We seek the biaxial strain in the (0001) plane at which YScAl2O6 (P-3m1) attains a band gap of 6.34 eV, within 0.01 eV, using PBEsol0 calculations in VASP 6.6.1. The crystal structures had previously been relaxed with PBE. Calculations are, however, available only at -3, -2, -1 and 0 %, so the answer must be drawn from these settings alone.

We begin at 0 %, which gives 6.14 eV.

-2 % is taken next, because the first run, made at the outermost setting, returned a value that was too low and so left only one direction open. The value at -2 % is 6.34 eV.

The target of 6.34 eV is reached at -2 %, with a value of 6.34 eV, after two runs.